Among 14 crystals that contain tantalum, a crystal with a density of states near the Fermi level of 0.25 states/eV per atom, within 0.05 states/eV per atom, was sought by calculating the density of states near the Fermi level of one candidate after another with WC in Elk. The underlying structures are those obtained from an earlier relaxation with PBEsol.

Each candidate's mean atomic mass, which is known in advance, appears in the following table.

| candidate | structure | mean atomic mass (u) |
|---|---|---|
| Ta4N | Pm-3m | 147.56 |
| TaNbGe | P3m1 | 115.50 |
| TaB2 | P6/mmm | 67.52 |
| TaW | Cmmm | 182.39 |
| TaSi2 | P6_422 | 79.04 |
| TiTa | Cmmm | 114.41 |
| HfTaC2 | P4/mmm | 95.87 |
| TiTaC2 | P4/mmm | 63.21 |
| TaRu | CsCl type | 141.01 |
| TaGe | zinc blende | 126.79 |
| TaNb | CsCl type | 136.93 |
| TiTaSi2 | P-6m2 | 71.25 |
| HfTa2WSi4 | Pm | 104.57 |
| Ta2CuRu | I4/mmm | 131.63 |

The choice was guided by earlier results for crystals that contain tantalum, in which a higher mean atomic mass usually accompanied a higher density of states near the Fermi level.

The search begins with TaB2, which gives 0.32 states/eV per atom.

Since the value exceeds the target, the next candidate is TiTaC2, whose mean atomic mass is lower at 63.21 u. Its result is 0.29 states/eV per atom.

Its result meets the target of 0.25 states/eV per atom within the tolerance, which identifies it as the crystal sought.